The target is a density of 2.748 g/cm³ for BaCaMg4P4 (P2/m), with a tolerance of 0.006 g/cm³. The biaxial strain in the (100) plane is varied between runs, each calculated with r2SCAN in VASP. At settings other than 0, +1, +2 and +3 %, no runs could be done.

The search begins at 0 %, where the result is 2.829 g/cm³.

The current result is too high, and stretching a crystal usually lowers its density. This fixes the side on which the next setting is chosen. At +2 % the calculation gives 2.749 g/cm³. This lies within the tolerance, and the search ends after two runs.